For a set of 16 crystals of space group P4/mmm that contain carbon, a candidate with an electron–phonon coupling constant of 0.490, within 0.020, was sought. The calculations were performed with the unnamed plane-wave code and PBEsol, one candidate at a time.

For each candidate, the Drude plasma energy obtained in earlier calculations is summarized in the table below.

| candidate | Drude plasma energy (eV) |
|---|---|
| TiTaC2 | 6.3 |
| Zr2CN | 6.1 |
| ZrHfCN | 6.3 |
| ZrHfC2 | 3.3 |
| ZrNbC2 | 5.9 |
| HfNbCN | 7.4 |
| HfNbC2 | 6.1 |
| HfTaC2 | 6.6 |
| HfTiCO | 6.5 |
| TiNbC2 | 5.9 |
| Hf2CN | 6.5 |
| HfTiC2 | 3.5 |
| TiTaCN | 7.6 |
| Ti2CN | 5.9 |
| TiVC2 | 5.1 |
| ZrHfCO | 6.9 |

For crystals of space group P4/mmm that contain carbon, earlier results indicate that the electron–phonon coupling constant is mostly larger when the Drude plasma energy is higher. This relation was applied in selecting the candidates.

The first candidate was HfTaC2, for which an electron–phonon coupling constant of 0.552 was obtained.

The value being above the target, the next candidate was TiTaC2, which has a lower Drude plasma energy (6.3 eV). It gave 0.476.

Agreement within the tolerance was thereby obtained, and the search among the crystals was ended after two runs.